### Finding a target volume per atom among crystals of space group Amm2

The question was which of 11 crystals of space group Amm2 had a volume per atom of 16.0 Å³, within 0.8 Å³. We calculated the volume per atom one candidate at a time, with PBE+D3(BJ) in the unnamed plane-wave code.

The mean atomic mass did not need calculating. It was known for all candidates, as follows.

```
candidate  mean atomic mass (u)
LaCeTe6                   130.6
InB5P3N3                   25.3
LaTbTe6                   132.9
VAsCl                      53.8
KAlTe2                     80.3
InB5P6                     29.6
B5SbP6                     30.1
AlB5N6                     13.8
CdHgH3F                    55.8
CaHgH3F                    43.8
AlBN2                      16.5
```

We relied on a trend seen in crystals of space group Amm2. Where the mean atomic mass was higher, the volume per atom was mostly larger too. The next candidate was picked on that basis. We started with KAlTe2. It gave 31.2 Å³. The result was above the target. We chose AlB5N6, whose mean atomic mass was lower at 13.8 u. It gave 9.9 Å³. A linear estimate placed the target at a mean atomic mass of about 32.8 u. Among the remaining crystals, B5SbP6 was closest at 30.1 u. It came out at 16.2 Å³. That was within the tolerance, so this crystal was the one sought. No more crystals were tried.